At which biaxial strain in the plane normal to [111] does the shortest interatomic distance of SnTe (rock salt) reach 3.125 Å, within 0.001 Å? PBEsol calculations in the unnamed code are used to find out. Only -2.5, -2.08, -1.67, -1.25, -0.83, -0.42, 0, +0.83, +1.25, +1.67, +2.08 and +2.5 % can be used as settings for the runs.

We start at 0 % and obtain 3.145 Å. The value so far is too high. Since stretching a crystal usually moves its atoms apart, the next run uses -2.08 %, which gives 3.125 Å. With the result this close to 3.125 Å, within the tolerance, no further runs are needed. The search took two runs.